Finding the biaxial strain in the (0001) plane at which GaInAs2 (R3m) has the wanted density

For GaInAs2 (R3m), the task is to tune the biaxial strain in the (0001) plane until the density is 5.299 g/cm³, within 0.020 g/cm³. Each setting is calculated with PBEsol in VASP. The setup allows runs at -2, -1, 0, +1 and +2 % only, and nothing in between.

Our first calculation was done at 0 %. It gives 5.453 g/cm³.

Our current value was too high. Physics helps here: stretching a crystal usually lowers its density. That fixes the side of the next setting, +2 %, and the run there gave 5.301 g/cm³.

This result is inside the tolerance, so the search is complete.